Calculations with PW91, performed in SIESTA, are used to determine the share of Cl replaced by I at which Cs2HgPdCl6 (I4/mmm) attains a formation energy of -1.12 eV/atom, to within 0.02 eV/atom. The set of settings at which calculations were possible is limited to 0, 16.7, 50, 83.3 and 100 %.

Calculated at 0 %, the value is -1.37 eV/atom.

A value that is too low at an extreme setting leaves only one direction open. Accordingly, 50 % was examined next, and it gave -1.20 eV/atom.

A straight line through the preceding two runs meets the target at approximately 74 %. Since 83.3 % is the nearest setting available, the calculation is made there, giving -1.11 eV/atom.

The result is therefore within the tolerance, and the search concludes.